At which strain along [1-100] under uniaxial stress does Pd3P2S8 (P-3m1) reach an effective hole mass of 1.17 mₑ, within 0.01 mₑ? Runs with rev-vdW-DF2 in CP2K 2026.2 answer this. Runs are possible only at -3, -1.5, 0, +1.5 and +3 %.

First run at 0 % gives 1.25 mₑ. Result too high, direction unknown. At +3 %: 1.28 mₑ.

Direction reversed. Run at -3 % returns 1.17 mₑ. Close enough to the target of 1.17 mₑ. Search finished.